The target is a formation energy of -2.731 eV/atom, within 0.100 eV/atom. The candidates are 13 crystals that contain lithium. Each is calculated in turn with PBEsol in CP2K 2026.2.

The volume per atom of every candidate is known from earlier calculations. It is shown below.

| candidate | volume per atom (Å³) |
|---|---|
| LiCdPtSn (F-43m) | 17.74 |
| Li2GeSe3 (Cm) | 23.76 |
| Li6WSnS8 (P-42m) | 27.26 |
| LiAlO2 (P4_12_12) | 10.62 |
| Li3Cl2F (I4/mmm) | 14.20 |
| Li6SiTe (Pmmm) | 24.70 |
| LiZnSn2 (P-3m1) | 22.12 |
| LiTiS2 (P-3m1) | 15.43 |
| LiScO2 (R-3m) | 12.45 |
| LiIn (Fd-3m) | 19.78 |
| Li2MoGeSe6 (R-3) | 20.08 |
| NaLi7Se4 (P-43m) | 18.81 |
| BaLi2I4 (P-42m) | 44.55 |

For crystals that contain lithium, volumes per atom and formation energies mostly rise together in earlier results. So a larger volume per atom points to a higher formation energy. The choice follows this rule. We start with Li3Cl2F. The result is -2.173 eV/atom. Too high. The next candidate needs a smaller volume per atom. We take LiAlO2, at 10.62 Å³. The result is -2.743 eV/atom. This crystal meets the target of -2.731 eV/atom. The search stops here.